At what share of B replaced by F does the lattice parameter b of ThCr2B6 (Immm) reach 6.6555 Å, to within 0.0070 Å? We answer this with calculations using r2SCAN in the unnamed code. Only the settings 0, 5.56, 8.33 and 16.67 % are open to calculation, so the search proceeds over this list alone.

Starting at 8.33 %, we find 6.6768 Å. We are above the target and do not yet know the direction to move in, so we calculate at 0 % as well and get 6.5539 Å. The results at 0 % and 8.33 % bracket the target, so we choose 5.56 % between them. This gives 6.6582 Å. This is within the tolerance of the target, so the search ends here.